This section searches 9 single layers that contain sulfur for an electron affinity of 3.9 eV, with a tolerance of 0.1 eV. The electron affinity is calculated for each candidate in turn, with PBEsol in ABINIT 10.8.3.

For each candidate, the band gap is already known from earlier calculations:

| candidate | band gap (eV) |
|---|---|
| HfSnS4 | 0.3 |
| ZrHf2S6 | 1.1 |
| ZrS2 | 0.9 |
| GeSnS4 | 0.9 |
| SiS2 | 1.6 |
| GeS2 | 1.4 |
| VReS4 | 1.3 |
| Hf2TiS6 | 0.5 |
| ZrHf4TiS12 | 0.7 |

Earlier results for single layers that contain sulfur show that those with a larger band gap mostly have a smaller electron affinity. This guides the choice of the next candidate. The search starts with HfSnS4, whose electron affinity comes out as 6.3 eV. Too high, so SiS2 is tried next, with a larger band gap of 1.6 eV. Its result is 3.9 eV. Since the value is within the tolerance, this crystal is the answer, and no further crystals need to be checked.